# How the biaxial strain in the (001) plane is chosen to give In2Cu3Ag (Amm2) a wanted density

A value of the biaxial strain in the (001) plane is looked for at which the density of In2Cu3Ag (Amm2) lies within 0.01 g/cm³ of 8.81 g/cm³. The calculations are done in MACE 0.3.16 with MACE-MPA-0. Runs are restricted to a fixed set of settings, namely -1.2, 0, +1.2 and +2.4 %.

The search is started at 0 %, where 8.89 g/cm³ is obtained. The result obtained so far is too high. This can be corrected by using the fact that stretching a crystal usually lowers its density. On that basis +2.4 % is chosen, giving 8.72 g/cm³. From the last two runs, a straight line gives about +1.1 % for the target. The closest available setting, +1.2 %, is chosen, and 8.81 g/cm³ is found. The target is therefore met within the tolerance, and the search ends here after three runs.